It is to be determined which of 12 films that contain indium reaches a work function of 4.037 eV, with a tolerance of 0.030 eV. The calculations are run one candidate at a time in VASP, with PBEsol.

Values of mean nearest-neighbour distance, known for each candidate from previous calculations, are summarised in the following table.

```
candidate        crystal structure                     film  mean nearest-neighbour distance (Å)
MgIn(110)                        –   9 Å, In at the surface                                 3.15
InRh(110)                CsCl type                    9.0 Å                                 2.71
InNi2Sb(010)                Pmn2_1                   18.3 Å                                 2.54
Cr2In(110)                  I4/mmm                    4.3 Å                                 2.29
GaInPt(110)           half-Heusler                   10.9 Å                                 2.63
GaInN2(10-10)                 R-3m                    5.4 Å                                 1.95
AlGaInAu2(0001)                  –  13 Å, Al at the surface                                 2.61
InPt3(111)              Cu3Au type                    6.9 Å                                 2.78
InSb(100)                        –  14 Å, Sb at the surface                                 2.98
Al4In2Cu3(110)                   –  12 Å, In at the surface                                 2.48
In2Pb3Bi5(110)                   –  12 Å, In at the surface                                 3.35
In2PbTe3(110)                    –  13 Å, Pb at the surface                                 3.02
```

Earlier results for films that contain indium show that those with a larger mean nearest-neighbour distance mostly have a smaller work function. This was used to guide the choice of candidates.

The first candidate is InSb(100), for which 4.327 eV is obtained. Too high a value is found, so the search moves to a larger mean nearest-neighbour distance. For In2Pb3Bi5(110), with 3.35 Å, 3.855 eV is obtained. Fitting a straight line to the last two results gives a mean nearest-neighbour distance of about 3.21 Å. So MgIn(110) is next, at 3.15 Å. Its result is 3.996 eV. The linear estimate from the last two results is a mean nearest-neighbour distance of about 3.09 Å. The remaining candidate nearest to that is In2PbTe3(110), at 3.02 Å, and it gave 4.050 eV. The target of 4.037 eV is met within the tolerance, so this crystal is the one that was looked for.